Calculations with SCAN in VASP are made one candidate at a time, to find which of 12 crystals that contain nitrogen has a mean nearest-neighbour distance of 2.1066 Å, within 0.0200 Å. The mean atomic mass of every candidate is already known and is listed below.

| candidate | structure | mean atomic mass (u) |
|---|---|---|
| GaN | rock salt | 41.9 |
| Al2PN | P3m1 | 24.7 |
| TiN | rock salt | 30.9 |
| TiV3N4 | Pm-3m | 32.1 |
| HfTi2Mo3N6 | P3m1 | 53.8 |
| Zr3CN2 | P-3m1 | 52.3 |
| Y3Al3Ga2N8 | Pm | 37.4 |
| ZrVN2 | P4/mmm | 42.5 |
| InAlN2 | P-6m2 | 42.5 |
| YScN2 | R-3m | 40.5 |
| In3As2N | Immm | 84.7 |
| CaSiN2 | I-42d | 24.0 |

Among crystals that contain nitrogen, a higher mean atomic mass has mostly gone together with a larger mean nearest-neighbour distance in earlier results, and that pattern guides the search.

The first candidate is ZrVN2, and its mean nearest-neighbour distance comes out as 2.2182 Å. Since the value is above the target, TiV3N4 follows, its mean atomic mass of 32.1 u being lower. It returns 2.0635 Å. Joining the last two results with a straight line points to a mean atomic mass of roughly 35.0 u. That makes Y3Al3Ga2N8, with 37.4 u, the next choice. It returns 1.9589 Å. Against expectation, Y3Al3Ga2N8 lands further from the target. Clearly mean atomic mass alone does not decide the outcome, and the search continues. To bring the value up, a crystal with a higher mean atomic mass is chosen: GaN, at 41.9 u. It gives 2.1068 Å. That matches the target of 2.1066 Å, so this crystal is the one sought.